The aim was to find the biaxial strain in the (010) plane at which the volume per atom of CdHgTeSe (Pmm2) reached 31.5 Å³, within 0.1 Å³. This was determined by calculations with PBEsol in VASP. The calculations were restricted to 0, +1, +2 and +3 %, and no other settings were available.

The first run, at +1 %, gave 31.8 Å³. The current value was too high, and because stretching a crystal usually gives it more volume, the search turned to the side this implied. At 0 % the result was 31.5 Å³. This value satisfied the tolerance set for the target, and the search finished after two runs in total.